Matching a required volume per atom within a set of crystals of space group P4_2/nmc

Which of 11 crystals of space group P4_2/nmc has a volume per atom of 19.16 Å³, within 1.00 Å³? Candidates were calculated one at a time using PBE in VASP. The table below gives the known mean atomic mass for every candidate.

| candidate | mean atomic mass (u) |
|---|---|
| SnSe2 | 92 |
| RbNa2 | 44 |
| Ga2Cl | 58 |
| Al2Rh | 52 |
| NaP2 | 28 |
| GeSe2 | 77 |
| TiTe2 | 101 |
| MgB2 | 15 |
| P2S | 31 |
| Bi2Te | 182 |
| Sr2Br | 85 |

The choice was guided by earlier results for crystals of space group P4_2/nmc, among which a higher mean atomic mass mostly went with a larger volume per atom.

1. A first calculation for GeSe2 returned 28.76 Å³.
2. The value was above the target. RbNa2 followed, with a lower mean atomic mass of 44 u, and yielded 55.98 Å³.
3. The result for RbNa2 moved away from the target, contrary to the rule of thumb, so the mean atomic mass was not all that counted. The search continued. Since the value exceeded the target, MgB2 was chosen for its lower mean atomic mass of 15 u. The result was 12.10 Å³.
4. Drawing a straight line through the last two points gave a mean atomic mass of about 20 u. NaP2, with 28 u, was nearest among those left and yielded 19.48 Å³.

This crystal matched the requirement, and the search ended after four runs.